Looking through crystals that contain yttrium for a crystal of the right maximum zone-centre phonon frequency without LO shift

We want to find, among 12 crystals that contain yttrium, one with a maximum zone-centre phonon frequency without LO shift of 201 cm⁻¹ (within 20 cm⁻¹). Each candidate is calculated in turn using LDA in the unnamed plane-wave code. As a guide, the mean atomic mass of all candidates is listed here.

| candidate | structure | mean atomic mass (u) |
|---|---|---|
| Y2O3 | P-3m1 | 45.2 |
| YGe | Cmcm | 80.8 |
| YZn | CsCl type | 77.1 |
| YSc2Ga2N5 | Imm2 | 38.8 |
| YAl2N3 | P-3m1 | 30.8 |
| LaYAl2O6 | P4/mmm | 37.8 |
| Y2ScGaN4 | R-3m | 43.6 |
| YIr2Si2 | I4/mmm | 105.9 |
| Ba2YNbO6 | Fm-3m | 55.2 |
| Y3GaInN5 | R3m | 52.1 |
| NaYAsBr | R3m | 66.7 |
| Y2ScInN4 | R-3m | 49.2 |

For crystals that contain yttrium, earlier results show that those with a higher mean atomic mass mostly have a lower maximum zone-centre phonon frequency without LO shift. That helps decide which candidate to try next. Starting with Y2O3, the calculated maximum zone-centre phonon frequency without LO shift is 520 cm⁻¹. That is too high, so the next candidate should have a higher mean atomic mass: YZn, with 77.1 u. It gives 151 cm⁻¹. Fitting a straight line to the last two results suggests a mean atomic mass of about 72.8 u. Among the remaining candidates, NaYAsBr (66.7 u) is nearest, and it gives 211 cm⁻¹. This crystal matches the target within tolerance, which ends the search.